## Tuning the volume per atom of Al3SbAsP (Cm) by biaxial strain in the (001) plane

Al3SbAsP (Cm), volume per atom. Want 25.14 Å³, within 0.07 Å³. Will scan biaxial strain in the (001) plane. PBE calculations in CP2K 2026.2. Settings are limited to 0, +1.5, +3 and +4.5 %. Other values cannot be run.

Initial setting 0 %. Got 24.67 Å³. So far the value is too low. We know that stretching a crystal usually gives it more volume. That points to +3 %, which gives 25.59 Å³. A line through the last two points hits the target near +1.5 %. Closest option is +1.5 %. Got 25.13 Å³. The result is within the tolerance. The search is finished after three runs.